## The strain along [110] under uniaxial stress required for a prescribed volume per atom in NaLaHfSnO6 (I-4)

The aim is to find the strain along [110] under uniaxial stress at which the volume per atom of NaLaHfSnO6 (I-4) equals 12.907 Å³ to within 0.010 Å³. I use r2SCAN calculations carried out with VASP 6.6.1. The settings available to me were -1.6, -0.8, 0, +0.8 and +1.6 %, and I have no results in between.

A first calculation at -0.8 % results in 12.970 Å³. At this point my result was too high. It is known that stretching a crystal usually gives it more volume, so the next setting I chose was -1.6 %, and it yielded 12.911 Å³. This matches the target of 12.907 Å³ within the tolerance, so I stopped the search after two runs.